### ZrTiPb2O6 (Pmm2): adjusting the biaxial strain in the (010) plane to obtain a set volume per atom

The question was at which biaxial strain in the (010) plane ZrTiPb2O6 (Pmm2) would have a volume per atom of 13.960 Å³, to within 0.040 Å³. Calculations with PET-MAD-S 1.6 in UPET 0.3.1 were used to answer it. Runs were possible only at the settings -2.4, -1.2, 0, +1.2 and +2.4 %, so the calculations were limited to these values.

I started at 0 %, which gave 13.767 Å³. At this point the value was too low. From physics, stretching a crystal usually gives it more volume. Following this, +2.4 % was run next and gave 14.204 Å³.

A straight line through the last two runs reached the target at about +1.1 %. The nearest available setting was +1.2 %, which gave 13.986 Å³. Since this lay within the tolerance, no further runs were needed, and three runs had been made in total.